Dependence of the band gap of BaO2 (I4/mmm) on share of Ba replaced by Sr

For BaO2 (I4/mmm), the share of Ba replaced by Sr yielding a band gap of 2.557 eV to within 0.030 eV is sought. SOGGA calculations with VASP 6.6.1 are used for this purpose. Structural relaxation was performed separately, using HSE06, before the properties were computed. Only the settings 0, 25, 50, 75 and 100 % were accessible to the calculations.

An initial run at 25 % yields 2.132 eV.

Since the value is too low and its dependence on the setting is not yet known, a run at 75 % is added, giving 2.463 eV.

The target is estimated at roughly 89 % by a straight line through the last two points. The calculation is performed at the nearest available setting, 100 %, giving 2.636 eV.

No setting meets the tolerance. The neighbouring settings 75 % and 100 % give results either side of the target of 2.557 eV, but neither lies close enough. The nearer is 100 %, with 2.636 eV, and a straight line between the two results reaches 2.557 eV at about 89 %.